The question was at which pressure the volume per atom of KMg4As2P (P4/mmm) would be 22.7 Å³, with a tolerance of 0.1 Å³. It was answered by runs with r2SCAN in VASP 6.6.1. The runs were restricted to the following settings: 0, 1, 2, 3 and 4 GPa.

The first run, at 0 GPa, gave 24.7 Å³. 2 GPa was tried next and gave 23.2 Å³. It had been chosen because the value was too high and because pressure lowers the volume per atom. The straight line through the two most recent results crossed the target near 2.7 GPa. At 3 GPa, the nearest available setting, the result was 22.7 Å³. This was within the tolerance, and the search ended.